We calculate the band gap of 9 crystals that contain sulfur one by one with HSEsol in VASP until one reaches 2.14 eV within 0.10 eV. We relax the crystal structures with PBEsol before these calculations. The table below lists the mean atomic mass of each candidate, which is already known.

```
candidate   structure  mean atomic mass (u)
Eu3SO2          P-3m1                 86.66
Ga2Cu2SeS3         Pc                 55.21
Cu4Bi3SbS8         Pm                 78.71
ScBiSO2          Cmcm                 63.60
CdHgSeS           R3m                106.01
FeSbS          P2_1/c                 69.89
PdTeS          Pca2_1                 88.69
MgZn2S3           R3m                 41.87
ZnS          wurtzite                 48.72
```

Earlier results for crystals that contain sulfur show that those with a higher mean atomic mass mostly have a smaller band gap, and this guides the choice. The search begins with Eu3SO2. Its band gap is 0.00 eV. Too low. We therefore turn to ZnS, whose mean atomic mass is lower at 48.72 u, and obtain 3.39 eV. By linear estimate from the last two results, the target lies near a mean atomic mass of 62.71 u. The closest remaining candidate, ScBiSO2 at 63.60 u, gives 2.29 eV. A linear estimate from the last two results suggests a mean atomic mass of roughly 65.63 u. The closest remaining candidate is FeSbS, with 69.89 u, whose calculation yielded 1.39 eV. After four runs, the search stops here. The results point to a mean atomic mass between 63.60 u and 69.89 u for the wanted crystal, yet no untried candidate lies in that interval. The nearest value comes from ScBiSO2, with 2.29 eV.